### Finding the pressure that gives Ta2W2MoN5 (C2) a wanted mean nearest-neighbour distance

The task: find the pressure at which Ta2W2MoN5 (C2) has a mean nearest-neighbour distance of 2.1684 Å, to within 0.0006 Å. Each run is a PBEsol calculation in VASP. Only the settings 0, 2, 4, 6 and 8 GPa are available for runs.

A first run at 0 GPa gives 2.1763 Å. The current value is too high. Since pressure usually brings the atoms closer together, we choose 4 GPa, and the result is 2.1697 Å. The step helped but was too short. Continuing to 6 GPa gives 2.1665 Å. Neither 4 GPa nor 6 GPa lands within the tolerance, although their results lie on either side of 2.1684 Å. Of the two, 4 GPa comes closest, with 2.1697 Å. Linear interpolation suggests the target would be met at about 4.8 GPa.

For reference, the table gives every run in the order in which it was done.

<table>
<tr><th>pressure (GPa)</th><th>mean nearest-neighbour distance (Å)</th></tr>
<tr><td>0</td><td>2.1763</td></tr>
<tr><td>4</td><td>2.1697</td></tr>
<tr><td>6</td><td>2.1665</td></tr>
</table>